Finding the biaxial strain in the (001) plane that gives InAlN2 (I-42d) a target mean nearest-neighbour distance

The question is which biaxial strain in the (001) plane brings the mean nearest-neighbour distance of InAlN2 (I-42d) to 1.960 Å within 0.001 Å. I calculate this with PBEsol+D3(BJ) in GPAW 26.7.0. Runs were possible only at 0, +1.2, +2.4 and +3.6 %, so the answer is limited to these settings.

At 0 %, the first result is 1.955 Å.

The value so far is too low. Since stretching a crystal usually moves its atoms apart, I moved to +2.4 %, which gave 1.966 Å.

A straight line through the last two runs reaches the target at about +1.1 %. The nearest available setting is +1.2 %, which gives 1.961 Å.

With this, the search is done. The result is within the tolerance, and it took three runs.